Finding a target minimum direct gap within crystals of space group P6_3/mmc

We search 9 crystals of space group P6_3/mmc for one with a minimum direct gap of 5.679 eV to within 0.100 eV. Candidates are calculated one after another using HISS in the unnamed plane-wave code. The calculations start from structures that had been relaxed with r2SCAN.

The following table gives the mean atomic mass, which is known for all candidates.

| candidate | mean atomic mass (u) |
|---|---|
| GaInO3 | 46.5 |
| LiO | 11.5 |
| AlAgO2 | 41.7 |
| ZnMoN2 | 47.3 |
| KTaO2 | 63.0 |
| GaInS3 | 56.1 |
| LiTaO2 | 55.0 |
| NaTaO2 | 59.0 |
| YNbN2 | 52.5 |

For crystals of space group P6_3/mmc, earlier results indicate that the minimum direct gap is mostly smaller when the mean atomic mass is higher. The search makes use of this.

A first calculation for YNbN2 yields 0.979 eV. Because this is too low, the search moves to LiO, a crystal with a lower mean atomic mass of 11.5 u. Its result is 5.636 eV. This value agrees with the target of 5.679 eV within the tolerance, so this crystal is the one looked for.